The volume per atom of Sc2Ge2O7 (C2/m) should come to 12.37 Å³, within 0.02 Å³. The biaxial strain in the (100) plane that achieves this is sought with r2SCAN in the unnamed plane-wave code. Runs are possible only at -1.5, -0.75, 0, +0.75 and +1.5 %.

Starting at 0 % yields 12.47 Å³.

The value so far is too high. Since stretching a crystal usually gives it more volume, the next setting is −1.5 %. It gives 12.27 Å³.

From the last two runs, a linear estimate gives roughly −0.75 %. −0.75 % is the nearest setting on offer, and it yields 12.37 Å³.

That is within the tolerance of the target, so the search ends.

Listed here in chronological order are all the runs just described.

| strain (%) | volume per atom (Å³) |
|---|---|
| 0 | 12.47 |
| −1.5 | 12.27 |
| −0.75 | 12.37 |